We search for the strain along [100] under uniaxial stress that brings the volume per atom of TiAl2RuW (I4mm) to 15.067 Å³ ± 0.008 Å³, using MACE-MPA-0 in MACE 0.3.16. No settings other than -1, 0, +1 and +2 % can be run.

At 0 %, the first calculation yields 14.968 Å³. The current value is too low. It is known that stretching a crystal usually gives it more volume. Accordingly, +1 % comes next and yields 15.018 Å³. The last two runs, joined by a straight line, point to about +2.0 %. At +2 %, the nearest setting available, the result is 15.068 Å³. This meets the target within the tolerance, which ends the search.